At which pressure does the volume per atom of ZrB2 (P6/mmm) reach 9.7 Å³, within 0.1 Å³? Calculations with PBEsol in SIESTA 5.4.2 are used to find out. No setting other than 0, 2.5, 5 and 10 GPa is available for a run.

Run one is made at 5 GPa and gives 9.9 Å³. So far the result is too high. It is known that pressure lowers the volume per atom. The search therefore moves to 10 GPa, which gives 9.7 Å³. The search ends here, after two runs. The result is within the tolerance.